At which share of Br replaced by Cl does the volume per atom of CsPbBr3 (cubic perovskite) reach 40.0 Å³, within 0.3 Å³? We answer this with MACE-MPA-0 calculations in MACE. The settings you can choose from are 0, 33.3, 66.7 and 100 %, and nothing in between can be run.

At 33.3 %, the first calculation gives 41.6 Å³.

The value lies above the target, and one run alone does not show the direction. So we also calculate at 100 % and get 38.1 Å³.

Fitting a straight line through the last two runs gives about 64 % for the target. The next run is therefore at 66.7 %, the nearest available setting, and gives 39.9 Å³.

This lies within the tolerance of the target, so no further runs are needed.